Among 12 films that contain germanium, one is sought whose density of states near the Fermi level equals 0.55 states/eV per atom to within 0.03 states/eV per atom. Candidates are calculated in turn with PBEsol, using Quantum ESPRESSO. The mean nearest-neighbour distance of each candidate, known from earlier calculations, is listed in the table below.

```
candidate        crystal structure                    film  mean nearest-neighbour distance (Å)
Ni2SiGe(001)                P2_1/m                  17.0 Å                                2.288
Ni3Ge2(11-20)                P-6m2                   5.8 Å                                2.355
NiPdGe2(010)                Pmc2_1                  12.0 Å                                2.397
ZnRu2Ge(110)                P4/mmm                   6.3 Å                                2.525
Ni3SiGe2(100)                    –  8 Å, Si at the surface                                2.306
HfTiGe2(010)                  Amm2                   5.7 Å                                2.656
RuGeO4(010)                   Cmmm                  12.7 Å                                1.885
TaGe2(0001)                 P6_222                  13.5 Å                                2.608
Si4Ge2SnC3(100)              I-4m2                   5.2 Å                                1.982
Al2Ni9Ge(0001)               P-3m1                   6.1 Å                                2.451
Ni2Ge(010)                    Pnma                   3.8 Å                                2.390
Pd2SiGe(010)                Pmc2_1                  18.5 Å                                2.442
```

Earlier results for films that contain germanium show that those with a larger mean nearest-neighbour distance mostly have a higher density of states near the Fermi level. This guides the choice of candidates.

Ni2Ge(010) is calculated first and gives 1.12 states/eV per atom. The value lies above the target. The search therefore turns to Si4Ge2SnC3(100), whose mean nearest-neighbour distance of 1.982 Å is smaller, and obtains 0.28 states/eV per atom. Being too low, this result points to a crystal with a larger mean nearest-neighbour distance. The choice falls on Ni3SiGe2(100) (2.306 Å), which yields 0.54 states/eV per atom. Since this result is within the tolerance, the crystal in question is the one looked for.